Searching among crystals of three elements for a crystal with a set density

Among 9 crystals of three elements, I look for one whose density is 3.26 g/cm³ within 0.20 g/cm³. Each candidate gets its own r2SCAN+D3(BJ) calculation in VASP.

Below, each candidate is listed with its mean atomic mass, which I already have.

```
candidate,mean atomic mass (u)
TaBiC2 (P6_3mc),103.5
W2SeS3 (P2/m),90.5
SiGe3C4 (P-43m),36.8
NbSi2Bi (P6_3mc),89.5
VBiC2 (P6_3mc),71.0
B6SbN7 (Fmm2),20.3
Sc3B5N8 (P3m1),18.8
MgCdS2 (P3m1),50.2
Ag2IBr (P6_3mc),105.6
```

Earlier results for crystals of three elements show that those with a higher mean atomic mass mostly have a higher density. I use this to choose the next candidate. I start with VBiC2, which gives 6.90 g/cm³. Too high, so I move to a lower mean atomic mass and pick Sc3B5N8 (18.8 u). The result is 3.12 g/cm³. This is the crystal I was looking for, so the search ends here.